Which of the films that contain gallium reaches the wanted electron affinity

This search goes through 10 films that contain gallium to find an electron affinity of 3.89 eV, within 0.02 eV. One candidate is calculated at a time, using PBEsol in GPAW. The crystal structures were relaxed beforehand with LDA. The table below gives the band gap of every candidate, taken from earlier calculations.

```
candidate        crystal structure    film  band gap (eV)
GaSb(110)              zinc blende  17.1 Å           0.48
LiGaO2(11-20)                 R-3m   7.2 Å           2.59
Ga3AlAs4(010)                   Cm   6.0 Å           0.85
GaInSbAs(11-20)               P3m1   8.5 Å           1.02
GaTlSe2(100)                I4/mcm   3.9 Å           0.93
GaCuO2(10-10)             P6_3/mmc  12.7 Å           0.83
GaInSb2(100)                Pmn2_1   8.8 Å           0.98
GaInAsN(11-20)                 R3m   7.1 Å           0.23
GaCu2BSe4(100)                 I-4  13.3 Å           0.28
Ga2SbP(11-20)                  R3m   8.1 Å           0.87
```

In films that contain gallium, as earlier results show, the electron affinity mostly falls as the band gap rises: a larger band gap goes with a smaller electron affinity. This guides the search.

1. For a start, Ga2SbP(11-20) is taken. Its electron affinity is 3.93 eV.
2. That is too high, so the next candidate has a larger band gap: GaTlSe2(100), with 0.93 eV. It gives 4.39 eV.
3. The value for GaTlSe2(100) moved the wrong way. The rule of thumb based on the band gap is only a guide, and the search continues. Since the value is too high, GaInSbAs(11-20) is chosen next for its larger band gap, 1.02 eV. It gives 3.88 eV.

This is the crystal the search was aiming for.